A formation energy of -2.2790 eV/atom, within 0.1000 eV/atom, is sought among 14 crystals of space group I4_1/amd. The formation energy of each candidate is obtained separately from a PBEsol calculation in VASP 6.6.1.

Values of the mean nearest-neighbour distance from earlier calculations are available for all candidates and are shown below.

```
candidate  mean nearest-neighbour distance (Å)
YTaO4                                    1.919
ZrSnO4                                   1.974
GdNbO4                                   1.920
SrCrO4                                   1.794
CoPdSi4                                  2.341
Cu2PbO2                                  1.958
SrCu2O2                                  1.953
NbMoN2                                   2.154
TbVO4                                    1.811
GaCuSe2                                  2.603
MgMoO4                                   1.813
LiScSe2                                  2.672
CaHfN2                                   2.209
LiFeS2                                   2.286
```

The choice is guided by earlier results for crystals of space group I4_1/amd, in which the mean nearest-neighbour distance and the formation energy mostly rise together.

First to be calculated is GaCuSe2, which comes out at -0.2702 eV/atom. To bring the result down, a crystal with a smaller mean nearest-neighbour distance is needed, and NbMoN2, with a mean nearest-neighbour distance of 2.154 Å, gives -0.7439 eV/atom. Since the result lies above the target, the next candidate should have a smaller mean nearest-neighbour distance. The crystal SrCrO4, with 1.794 Å, gives -2.4655 eV/atom. By a linear estimate from the last two results, the target corresponds to a mean nearest-neighbour distance near 1.833 Å. The closest remaining candidate is MgMoO4 (1.813 Å), which yields -2.3016 eV/atom. With this the result falls inside the tolerance, which identifies the crystal that was looked for.